The task was to find which of 11 tin-doped crystals had a substitution energy of 2.1 eV, within 0.2 eV. The substitution energy was calculated with r2SCAN in the unnamed code for one candidate at a time.

We started from the distance to the site's neighbours of the candidates, which earlier calculations had already provided, as given below.

| candidate | crystal structure | defect | mean distance to neighbours (Å) |
|---|---|---|---|
| TiTaAl2 | P2/m | Sn-doped, cell of 36 atoms | 2.933 |
| Sc9Al3O2 | P-3m1 | Sn-doped, cell of 28 atoms | 3.135 |
| CoNi3MoSi7 | R3m | Sn-doped, cell of 36 atoms | 2.473 |
| ScAlIn2N4 | P2/m | Sn-doped, −1% biaxial strain in the (001) plane, cell of 32 atoms | 2.211 |
| Ti2O3 | R-3c | Sn-doped, cell of 40 atoms | 2.297 |
| AlPt3 | Cu3Au type | Sn-doped, cell of 32 atoms | 2.814 |
| Al3Ga4As7 | R3m | Sn-doped, cell of 42 atoms | 2.662 |
| Al7Si | P4/mmm | Sn-doped, cell of 64 atoms | 2.902 |
| Ti2NbN3 | I4/mmm | Sn-doped, cell of 30 atoms | 2.136 |
| Zn2AlCuTe4 | I-42m | Sn-doped, cell of 40 atoms | 2.912 |
| Zr3AlIn2 | P4/mmm | Sn-doped, cell of 24 atoms | 3.052 |

Earlier results for tin-doped crystals showed that those with a larger distance to the site's neighbours mostly had a lower substitution energy, and this guided the choice of candidates.

Sn-doped AlPt3 was taken first, and its substitution energy came out at 1.4 eV. With the result too low, we chose Sn-doped Al3Ga4As7, whose distance to the site's neighbours of 2.662 Å was smaller. Its calculation gave 2.1 eV. This was the crystal in question, found after two runs.